Which of 12 crystals that contain caesium has a Debye temperature of 281 K, within 7 K? The Debye temperature is calculated with PBE in Quantum ESPRESSO, one candidate at a time. The table lists the known mean atomic mass of each candidate.

| candidate | mean atomic mass (u) |
|---|---|
| Cs2SrPbF6 (Fm-3m) | 67 |
| CsRbHfCl6 (F-43m) | 68 |
| CsRbSnBr6 (F-43m) | 91 |
| CsTlI2 (P-3m1) | 148 |
| Cs2NaBiF6 (Fm-3m) | 61 |
| CsPbCl3 (cubic perovskite) | 89 |
| Cs2Ca2BrCl5 (I4/mmm) | 60 |
| CsPbBrCl2 (P4/mmm) | 98 |
| CsNa3F4 (Pm-3m) | 35 |
| CsRbNa4B2O6 (Pmm2) | 31 |
| Cs2Ca2Br5Cl (I4/mmm) | 78 |
| Cs2PbF6 (Fm-3m) | 65 |

The choice draws on earlier results for crystals that contain caesium: there, a higher mean atomic mass usually comes with a lower Debye temperature.

First calculated is CsRbNa4B2O6: 327 K. A higher mean atomic mass should lower the result, so Cs2Ca2BrCl5 (60 u) follows and gives 213 K. The last two results, joined by a straight line, place the target at a mean atomic mass of about 43 u. CsNa3F4, at 35 u, is nearest and gives 284 K. This crystal fits the target, and no further candidates are needed.